Exercise: at which strain along [1-100] under uniaxial stress does the minimum direct gap of LiNbO3 (R3c) reach 3.492 eV, within 0.005 eV? We answer this with PBEsol calculations in the unnamed plane-wave code. Consider only -3, -2, -1 and 0 %, since runs at any other setting are not possible here.

At 0 %, the calculation yields 3.535 eV. The first value is too high, and it was obtained at an end of the range. Only one direction is left. Setting -1 % gives 3.495 eV. This meets the target of 3.492 eV within the tolerance. The search ends after two runs.